Tuning the density of Si (I4/mmm) through the share of Si replaced by Ge

In this exercise we ask at which share of Si replaced by Ge the density of Si (I4/mmm) reaches 4.83 g/cm³, within 0.06 g/cm³. We answer the question with r2SCAN calculations in VASP 6.6.1. The set of possible settings is fixed: runs can be made at 0, 37.5, 62.5, 87.5 and 100 %, but not at any other value.

Our first run is at 62.5 %, and it comes out at 4.06 g/cm³. Because the result is too low and a single run says nothing about the direction, we add a run at 87.5 %. The result is 4.69 g/cm³. Since the last step helped but fell short, we take a further step to 100 %. The result is 4.99 g/cm³. No available setting meets the target of 4.83 g/cm³. It lies between the results for the neighbouring settings 87.5 % and 100 %, yet both miss it by more than the tolerance allows. Of these, 87.5 % comes closest with 4.69 g/cm³, while linear interpolation between them places the target at roughly 93 %.